This search looks for the biaxial strain in the (0001) plane at which Al2GaAsP2 (P3m1) reaches a minimum direct gap of 1.55 eV, within 0.03 eV. I ran the calculations with PBEsol+D3(BJ) in GPAW. My runs are restricted to a fixed set of settings, namely 0, +1, +2 and +3 %.

I started at +3 % and obtained 1.08 eV. I started at the end of the available range and got a value that was too low. That leaves only the settings on one side, and I continued with +2 %, which gave 1.31 eV.

From a straight line through the last two runs I expected the target near +1.0 %. The run at +1 %, the nearest setting, gave 1.55 eV. The result lies within the tolerance of the target, so no further runs are needed.

The following table gives each run I performed, in the order in which it was done.

| strain (%) | minimum direct gap (eV) |
|---|---|
| 3 | 1.08 |
| 2 | 1.31 |
| 1 | 1.55 |